Target for this series: a density of 5.37 g/cm³ for Ti3Co2Si3 (Cmcm), within 0.01 g/cm³, by adjusting the strain along [010] under uniaxial stress. Calculations are done with r2SCAN in VASP 6.6.1. It should be recorded that runs were possible at -2.4, -1.2, 0, +1.2 and +2.4 % and at no other settings.

At 0 %, the result was 5.34 g/cm³. It is known that stretching a crystal usually lowers its density. As the present value is too low, the search moved to −2.4 %, which gave 5.40 g/cm³. According to a linear estimate based on the last two runs, the target lies at about −1.2 %. The nearest possible setting is −1.2 %, and it gave 5.37 g/cm³. This result falls within the accepted tolerance around the target of 5.37 g/cm³. No further setting was tested.